Which shear strain between [001] and [110] gives Mg4Se3S (Pm-3m) a minimum direct gap of 1.85 eV, within 0.01 eV? Runs with PBEsol in SIESTA settle it. The available settings are 0, +1.2, +2.4 and +3.6 %, and no others can be run.

Starting at 0 % gives 1.97 eV.
Starting at the extreme setting left a value that is too high. Every remaining setting lies on one side. The next run uses +2.4 % and gives 1.85 eV.
This meets the target of 1.85 eV within the tolerance, and the search ends after two runs.